This section determines the biaxial strain in the (0001) plane for which Si3Ge4 (R3m) attains a density of 4.143 g/cm³, to within 0.010 g/cm³, using PBEsol calculations in VASP. It should be kept in mind that the runs are restricted to the settings -3.6, -2.4, -1.2 and 0 %.

Starting at -2.4 %, the calculation returns 4.303 g/cm³. So far the value is too high. Since stretching a crystal usually lowers its density, the next setting should lie on the side that corrects this, and -1.2 % was chosen. It gave 4.221 g/cm³. A straight line through the last two results reaches the target at about -0.1 %. The nearest available setting is 0 %, which gives 4.140 g/cm³. The value now agrees with the target of 4.143 g/cm³ within the tolerance, and the search is complete after three runs.